## Minimum direct gap of CeAl2PbO6 (R32) as a function of biaxial strain in the (0001) plane

Which biaxial strain in the (0001) plane gives CeAl2PbO6 (R32) a minimum direct gap of 0.396 eV, within 0.004 eV? This is found by calculation, with PBE in VASP 6.6.1. The choice is restricted to -3.6, -2.4, -1.2 and 0 %.

First run at 0 %: the result is 0.415 eV. The first run used the setting at one end of the range, and its value was too high. Only settings on one side remain, so −2.4 % is next. It gives 0.370 eV.

A straight line through the two latest points meets the target at roughly −1.0 %. Next is −1.2 %, the nearest available, giving 0.399 eV. That is within the tolerance, so the search ends here.